## A target substitution energy among point defects in crystals that contain silicon

Target: a substitution energy of 1.7 eV, within 0.1 eV, among 13 point defects in crystals that contain silicon. Each candidate is calculated in turn using PBE in CP2K 2026.2. The table sets out the change in volume per atom of every candidate, as known from earlier calculations.

```
candidate  crystal structure                                                               defect  change in volume (%)
Si3Ge3N8                  Pm                                           In-doped, cell of 28 atoms                 3.666
Si3Ge5                  P3m1                                           Al-doped, cell of 32 atoms                 0.221
Si2Ge                  P-3m1   Bi-doped, +1% biaxial strain in the (0001) plane, cell of 24 atoms                 1.958
Si                     I-43m                                           Ga-doped, cell of 46 atoms                 0.477
TiSiC2                  P3m1                                           Al-doped, cell of 36 atoms                -0.253
SnSiO4                  Cmmm                                           Cl-doped, cell of 24 atoms                 8.079
TaWSi4                  C2/m                                           Ti-doped, cell of 36 atoms                -0.257
Si4SnC5                   Cm                                            B-doped, cell of 30 atoms                 1.358
Si7Ge                     R3  P-doped, −1.5% biaxial strain in the (0001) plane, cell of 32 atoms                -0.099
Si5Ge3                  P3m1   Sb-doped, −3% biaxial strain in the (0001) plane, cell of 32 atoms                 0.991
Si5Ge                   P3m1                                           Al-doped, cell of 36 atoms                 0.348
TiNiSi2               P4/mmm                                           Ta-doped, cell of 32 atoms                 0.613
SiSnC2                 I-42d                                           Pb-doped, cell of 32 atoms                 0.706
```

In point defects in crystals that contain silicon, as earlier results show, a higher substitution energy mostly accompanies a larger change in volume per atom. The search uses this as a guide. A first calculation, for Sb-doped Si5Ge3, gives 1.3 eV. The result falls short, so a larger change in volume per atom is tried: Bi-doped Si2Ge, at 1.958 %, gives 1.7 eV. The result is close enough to the target, and the search among crystals stops here.